Screening crystals of space group Cm by Young's modulus

Among 12 crystals of space group Cm, one with a Young's modulus of 385.17 GPa, within 10.00 GPa, was sought. Candidates were calculated one after another with MACE-MPA-0 in MACE.

Values of volume per atom for all candidates were available from earlier calculations and are tabulated below.

| candidate | volume per atom (Å³) |
|---|---|
| Nb3Si4Ge2C5 | 12.683 |
| Si7GeSn2 | 23.313 |
| GaB5Sb5As | 19.333 |
| Mg5HgTe3Se2S | 30.457 |
| W2MoSi5Ge | 13.805 |
| MgZn2CdSe4 | 26.182 |
| Ta3AsP2 | 16.141 |
| Ca2ZnCdO4 | 15.765 |
| HfTi2Nb3C3N3 | 10.876 |
| Al3AsPN | 17.412 |
| Hf2Al3Cu | 16.915 |
| AlGa7As5N3 | 18.716 |

The search drew on earlier results for crystals of space group Cm, in which a larger volume per atom mostly coincided with a lower Young's modulus.

Candidate 1, Mg5HgTe3Se2S, gave a Young's modulus of 39.15 GPa.

Since the value fell short of the target, Ta3AsP2 was chosen for its smaller volume per atom of 16.141 Å³. Its result was 313.78 GPa.

The last two results, joined by a straight line, pointed to a volume per atom of about 12.420 Å³. Among the remaining crystals, Nb3Si4Ge2C5 was closest at 12.683 Å³, giving 175.31 GPa.

The rule of thumb failed for Nb3Si4Ge2C5, whose result lay further from the target. The volume per atom was therefore not the whole story, and the search proceeded. Since the value fell short of the target, HfTi2Nb3C3N3 was chosen for its smaller volume per atom of 10.876 Å³. Its result was 380.37 GPa.

With this result inside the tolerance, the crystal was identified and no further candidates were examined. The search used four runs.